With PBE in the unnamed code, the density of 14 crystals of two elements is calculated in turn to find one within 0.30 g/cm³ of 1.28 g/cm³.

The table lists the known mean atomic mass of every candidate.

```json
[
  {"candidate": "YAs2", "structure": "rutile", "mean atomic mass (u)": 80},
  {"candidate": "LiBe2", "structure": "CdI2 type", "mean atomic mass (u)": 8},
  {"candidate": "Sc3C", "structure": "I4/mmm", "mean atomic mass (u)": 37},
  {"candidate": "NaZr4", "structure": "Pm-3m", "mean atomic mass (u)": 78},
  {"candidate": "Hf3H4", "structure": "Pmmm", "mean atomic mass (u)": 77},
  {"candidate": "SiC", "structure": "zinc blende", "mean atomic mass (u)": 20},
  {"candidate": "Co2Si", "structure": "P6/mmm", "mean atomic mass (u)": 49},
  {"candidate": "RbBi3", "structure": "Cu3Au type", "mean atomic mass (u)": 178},
  {"candidate": "Ga3Cl", "structure": "P4/mmm", "mean atomic mass (u)": 61},
  {"candidate": "Y3Cr", "structure": "Cu3Au type", "mean atomic mass (u)": 80},
  {"candidate": "GdN", "structure": "NiAs type", "mean atomic mass (u)": 86},
  {"candidate": "RuBi", "structure": "rock salt", "mean atomic mass (u)": 155},
  {"candidate": "Cr2Ni", "structure": "cubic Laves", "mean atomic mass (u)": 54},
  {"candidate": "Al3N", "structure": "P6_3/mcm", "mean atomic mass (u)": 24}
]
```

The choice is guided by earlier results for crystals of two elements: where the mean atomic mass is higher, the density is mostly higher as well. First comes RbBi3, which gives 8.66 g/cm³. This is above the target. A candidate with a lower mean atomic mass should help, and Ga3Cl has one, at 61 u. Its result is 4.92 g/cm³. This is more than the target, which points toward a lower mean atomic mass. LiBe2, with 8 u, gives 1.47 g/cm³. The search therefore ends here with the crystal sought.